On the pressure required for a chosen maximum zone-centre phonon frequency without LO shift in Pt3Sn (Cu3Au type)

The task is to determine the pressure that brings the maximum zone-centre phonon frequency without LO shift of Pt3Sn (Cu3Au type) to 180 cm⁻¹ ± 1 cm⁻¹, by calculations with MACE-MPA-0 in MACE. Results can be obtained at 0, 2.5, 5 and 7.5 GPa, but not at intermediate settings.

A first calculation at 0 GPa yields 160 cm⁻¹. A value too low at the extreme setting leaves settings on one side only. Of these, 2.5 GPa comes next. Its result is 167 cm⁻¹.

By a linear estimate from the two most recent runs, the target lies at about 7.1 GPa. At 7.5 GPa, the nearest available setting, the result is 180 cm⁻¹. This meets the tolerance. The search is complete.